This search goes through 10 crystals that contain arsenic to find one with a minimum direct gap of 2.34 eV within 0.10 eV. The calculations use PBE0@PBE in GPAW 26.7.0, one crystal at a time. These calculations start from structures that had previously been relaxed with PBE.

The following table lists the candidates together with their known mean atomic mass.

```
candidate,mean atomic mass (u)
Al5GaInAs7 (Cm),60.28
Au2AsPO8 (C2),52.32
AlGa2InAs4 (Cm),72.62
GaInAsP (R3m),72.61
Al4GaAs2P3 (Imm2),42.04
Tl3AsSe2S (Cm),125.44
Al2SbAs (R3m),62.66
AuSn2AsO6 (Pmm2),60.53
Al3Ga2As2P3 (Cm),46.32
Cd2As2O7 (C2/m),44.24
```

Among crystals that contain arsenic, a higher mean atomic mass has mostly gone together with a smaller minimum direct gap in earlier results. The search uses this as a guide.

A first calculation, for Al3Ga2As2P3, yields 3.12 eV. This is too high, so a crystal with a higher mean atomic mass is next: Al2SbAs, whose mean atomic mass is 62.66 u. It gives 1.58 eV. Following a straight line through the last two results, the target should lie near a mean atomic mass of 54.60 u. The closest remaining candidate, Au2AsPO8 at 52.32 u, gives 4.26 eV. From a linear estimate through the last two results, the target lies near a mean atomic mass of 59.73 u. The closest remaining candidate is Al5GaInAs7, at 60.28 u, which gives 2.40 eV. This crystal therefore meets the requirement, which completes the search.